To find the biaxial strain in the (001) plane for which the volume per atom of MnFe2 (Fmmm) equals 10.849 Å³ within 0.030 Å³, we run a series of PBE calculations in SIESTA. Runs can be carried out at -4.5, -3, -1.5 and 0 % but not in between or beyond these settings.

A first calculation at −1.5 % yields 11.069 Å³. It is well established that stretching a crystal usually gives it more volume. With the current value too high, the sensible next choice is −3 %, and it yields 10.829 Å³. With the result inside the tolerance around the target of 10.849 Å³, the search is complete. Between the runs, an interpolation suggests that 10.849 Å³ is reached exactly at about −2.88 %.